**Searching over number of layers for a target electron affinity in GeSe (Pnma)**

For GeSe (Pnma) I wanted the number of layers at which the electron affinity reaches 3.684 eV, within 0.020 eV. I searched for it with r2SCAN calculations in GPAW. Before these calculations, the crystal structures were relaxed with rev-vdW-DF2. Runs can be done at 1, 2, 3 and 4 layers and at no other setting.

The first run, at 2 layers, gave 3.469 eV. The value is too low, and one run alone does not show the direction. A second run at 4 layers gave 3.683 eV. Since this lies within the tolerance, no further runs were needed. The search took two runs in total.